The exercise asked at which pressure the mean nearest-neighbour distance of Mo (bcc) reached 2.7054 Å, within 0.0010 Å. Calculations with PBEsol in VASP 6.6.1 were used to answer it. The available settings were 0, 2, 4, 6 and 8 GPa, and no calculations were made between or beyond them.

Starting at 4 GPa, we found 2.6986 Å. Given a value that was too low, and given that pressure usually brings the atoms closer together, the search moved to 0 GPa. The calculation returned 2.7111 Å. A straight line through the last two runs reached the target at about 1.8 GPa. The nearest available setting was 2 GPa, which gave 2.7048 Å. At 2 GPa, the value of 2.7048 Å met the target, and three runs had been needed in all.